A formation energy of -1.6579 eV/atom, within 0.0200 eV/atom, is the target for a search among 11 crystals of space group Pm-3m that contain oxygen. The calculations use r2SCAN in the unnamed plane-wave code, one candidate after another. The following table lists the volume per atom for every candidate, taken from earlier calculations.

```
candidate  volume per atom (Å³)
La3ZrO                    26.40
Zn3CdO4                   10.71
Sc3AlO                    16.70
Sr3NiO4                   15.44
Sr3GaO                    26.87
Sc3ZnO                    16.41
Li8Te3O                   18.62
Ca3MgO                    24.39
La3InO                    26.30
Sc3GaO                    16.31
Sr3ZnO                    27.45
```

Earlier results for crystals of space group Pm-3m that contain oxygen show that those with a larger volume per atom mostly have a higher formation energy. This guides the choice among the candidates. The first candidate is Sc3AlO, with a formation energy of -1.5898 eV/atom. The value is too high. With a smaller volume per atom of 15.44 Å³, Sr3NiO4 is next and gives -2.2584 eV/atom. A straight line through the two latest results gives about 16.57 Å³ for the volume per atom. The nearest candidate left, Sc3ZnO at 16.41 Å³, gives -1.5383 eV/atom. To lower the result, a crystal with a smaller volume per atom is taken: Sc3GaO (16.31 Å³). Its result is -1.6629 eV/atom. This crystal meets the target of -1.6579 eV/atom within the tolerance and is the one that was looked for.